The share of Ga replaced by Al that brings the effective electron mass of Ga2In2SeS3 (single layer) to 0.26 mₑ ± 0.01 mₑ is sought, using r2SCAN in VASP 6.6.1. The answer must come from runs at 0, 25, 50, 75 and 100 %, since these are the only settings that can be computed.

The first run, at 50 %, gives 0.28 mₑ. The result exceeds the target. A second run at 100 %, to find the direction, gives 0.79 mₑ. Moving to the other side, a run at 0 % yields 0.23 mₑ. Next is 25 %, between 0 % and 50 %, which bracket the target. It gives 0.26 mₑ. The result lies within the tolerance, and no further runs are needed.